## A target density among crystals of three elements

The aim is a density of 7.87 g/cm³, within 0.20 g/cm³, among 16 crystals of three elements. Each candidate gets its own MACE-MPA-0+D3(BJ) calculation in MACE.

Candidates and their known mean atomic mass:

```json
[
  {"candidate": "GaTlS2", "structure": "P3m1", "mean atomic mass (u)": 84.6},
  {"candidate": "SiP2O7", "structure": "P6_3/m", "mean atomic mass (u)": 20.2},
  {"candidate": "ZrTiS4", "structure": "P-3m1", "mean atomic mass (u)": 44.6},
  {"candidate": "WMoSe4", "structure": "Pmma", "mean atomic mass (u)": 99.3},
  {"candidate": "CsCdCl3", "structure": "cubic perovskite", "mean atomic mass (u)": 70.3},
  {"candidate": "InAgSe2", "structure": "P-4m2", "mean atomic mass (u)": 95.2},
  {"candidate": "NaLiS2", "structure": "P-6m2", "mean atomic mass (u)": 23.5},
  {"candidate": "HfSeS", "structure": "P2/m", "mean atomic mass (u)": 96.5},
  {"candidate": "Zr3HfO8", "structure": "P-4m2", "mean atomic mass (u)": 48.3},
  {"candidate": "SiCO4", "structure": "P-3m1", "mean atomic mass (u)": 17.3},
  {"candidate": "AlGa5As6", "structure": "C222", "mean atomic mass (u)": 68.8},
  {"candidate": "ZrZnO3", "structure": "C2/m", "mean atomic mass (u)": 40.9},
  {"candidate": "ScInN2", "structure": "R-3m", "mean atomic mass (u)": 46.9},
  {"candidate": "KMgF3", "structure": "cubic perovskite", "mean atomic mass (u)": 24.1},
  {"candidate": "PbTiO3", "structure": "cubic perovskite", "mean atomic mass (u)": 60.6},
  {"candidate": "HfGeO4", "structure": "P-42_1m", "mean atomic mass (u)": 52.5}
]
```

For crystals of three elements, past results show a higher mean atomic mass usually together with a higher density. Candidates are picked accordingly.

1. For ZrTiS4, the first candidate, the calculated density is 3.58 g/cm³.
2. Too low. Next is WMoSe4, which has a higher mean atomic mass (99.3 u), giving 8.00 g/cm³.

Found it. This crystal meets the tolerance after two runs.